At which biaxial strain in the (0001) plane does Ru2Mo2P3C (P3m1) have a volume per atom of 13.57 Å³? A deviation of up to 0.02 Å³ is accepted. The search uses r2SCAN calculations run in VASP 6.6.1. Calculations can be performed at 0, +0.75, +1.5 and +2.25 % and at no other setting.

The first run is made at 0 %. It gives 13.19 Å³. The last result was too low. It follows from physics that stretching a crystal usually gives it more volume. The search accordingly proceeds to +0.75 %. The run gives 13.32 Å³.

A straight line through the last two runs reaches the target at about +2.19 %. The nearest available setting is +2.25 %. It gives 13.58 Å³. This lies within the tolerance. The search ends after three runs.

The table below lists all runs described above, in the order in which they were made.

\begin{tabular}{lr}
\hline
strain (\%) & volume per atom (Å³) \\
\hline
0 & 13.19 \\
0.75 & 13.32 \\
2.25 & 13.58 \\
\hline
\end{tabular}